The search covers 11 crystals that contain oxygen and seeks a Debye temperature of 629.64 K, within 10.00 K, using PBEsol in the unnamed plane-wave code for one candidate after another. Each candidate comes with a known mean atomic mass, given below.

```
candidate           mean atomic mass (u)
Ba2CuO2F (R-3m)                     64.9
SnSiO4 (F-43m)                      35.1
MgGeO3 (R-3)                        29.0
SrCoGe2O6 (C2/c)                    38.8
Zn2AlAgS3O (Cm)                     47.2
Li4TaNb2BiO12 (R3)                  39.8
Al2Cu2SO3 (Pm)                      32.6
ScGaO3 (P6_3cm)                     32.5
ScTaPb2O6 (P2_1/c)                  73.6
NaLaSn2O6 (P4/mmm)                  49.5
K2TaBiO6 (Fm-3m)                    56.4
```

In earlier results for crystals that contain oxygen, the Debye temperature is mostly lower when the mean atomic mass is higher. The candidates are chosen with this in mind.

1. The first candidate is Zn2AlAgS3O. Its Debye temperature is 317.73 K.
2. The value is too low, so ScGaO3, with a lower mean atomic mass of 32.5 u, comes next and gives 626.84 K.

The crystal therefore fits the target, which ends the search.